For Mg3ZnO4 (Imm2), the strain along [100] under uniaxial stress was sought at which the uniaxial stress equalled −0.957 GPa to within 0.200 GPa. All runs used PBE in VASP. The calculations could be set up at -2, -1, +1 and +2 % and at no other settings.

Run one was done at +2 % and gave 1.859 GPa. It was known that more stretching needs more tensile stress. As the current value was too high, the search moved to +1 %, which gave 0.952 GPa. A linear estimate from the last two results put the target at about −1.1 %. The run was made at −1 %, the closest setting, and gave −1.001 GPa. The result met the target of −0.957 GPa within the tolerance, so no further runs were made.

A complete log of the runs, in order of execution, follows.

```
strain (%),uniaxial stress (GPa)
2,1.859
1,0.952
-1,-1.001
```